Search over biaxial strain in the (001) plane for a target density of Si5GeN8 (I-4)

Calculations with SevenNet-l3i5 in SevenNet 0.13.0 were used to find at which biaxial strain in the (001) plane the density of Si5GeN8 (I-4) came to 3.899 g/cm³, within 0.010 g/cm³. The calculations could be set up only at the following settings: -3, -1.5, 0, +1.5 and +3 %.

At 0 %, the first result was 3.844 g/cm³.
At this point the result was too low. It is known that stretching a crystal usually lowers its density, so the search moved to -1.5 %. This gave 3.900 g/cm³.
This met the target within the tolerance. In all, two runs were made.
By interpolation between the runs, the value would be exactly 3.899 g/cm³ at about -1.47 %.